# Searching films that contain chlorine for a given electron affinity

The goal: among 12 films that contain chlorine, find an electron affinity of 1.1 eV. Within 0.1 eV is fine. The electron affinity comes from HSE06@PBE, run in GPAW, candidate by candidate. Structures first, then these numbers. The structures were relaxed with PBE.

The table below shows the band gap for each candidate. We have these from earlier calculations.

```
candidate         crystal structure                     film  band gap (eV)
RbKCl2(110)                  P4/mmm                   19.7 Å          6.025
Tl2SnCl6(111)                 Fm-3m                   11.9 Å          3.812
Ag3BrCl2(100)                  Immm                    8.0 Å          2.563
NaCl(110)                 rock salt                    8.0 Å          5.586
BaSrCl2F2(110)                 Imma                    8.6 Å          6.390
KClO3(100)                     Pnma                   13.8 Å          6.910
Na5I2Cl3(100)                  C2/m                   18.4 Å          4.461
BaCaCl4(110)                      –  10 Å, Ca at the surface          5.650
Li4ICl3(10-10)                    –   14 Å, I at the surface          4.335
Mg2ClF3(100)                      –   9 Å, Cl at the surface          4.677
Sr2IBrCl2(11-20)                R3m                    9.6 Å          4.733
Ca2NCl(11-20)                 P-3m1                    7.2 Å          1.767
```

We look at earlier results for films that contain chlorine. Those with a larger band gap mostly show a smaller electron affinity. So we choose with that in mind.

First candidate: Li4ICl3(10-10). Result: 2.0 eV.

Above target. Next is NaCl(110), whose band gap is larger, at 5.586 eV. We get 1.8 eV.

Too high. So next we want a larger band gap. That's BaSrCl2F2(110), at 6.390 eV. It gives 1.1 eV.

This crystal fits. The search ends here.